Calculations with PBEsol in GPAW were used to find the strain along [001] under uniaxial stress at which the volume per atom of Cu2ZnSnS4 (I-42m) came to 19.56 Å³, to within 0.01 Å³. Runs were available for -1.6, -0.8, 0, +0.8 and +1.6 %, and only for these.

A first run was made at 0 %. It gave 19.49 Å³. +0.8 % was run next and gave 19.53 Å³. It lay on the side indicated by physics, since stretching a crystal usually gives it more volume and the value so far had been too low. The straight line through the last two points crossed the target at about +1.40 %. At +1.6 %, the nearest setting, the result was 19.56 Å³. This was within the tolerance, and the search ended after three runs.